The question is which share of Se replaced by S gives PbSe (rock salt) a Debye temperature of 208.0 K, within 1.0 K. It was answered by calculations with r2SCAN in the unnamed plane-wave code. Bear in mind that we can only look at 0, 25, 50, 75 and 100 %, since those are the settings for which runs can be done here.

A first calculation at 0 % yields 202.9 K. The first run sat at one end of the available settings and its value came out too low. That leaves only the settings on one side, so the next run uses 25 %, which gives 208.3 K. The search is finished: the result lies within the tolerance, reached in two runs.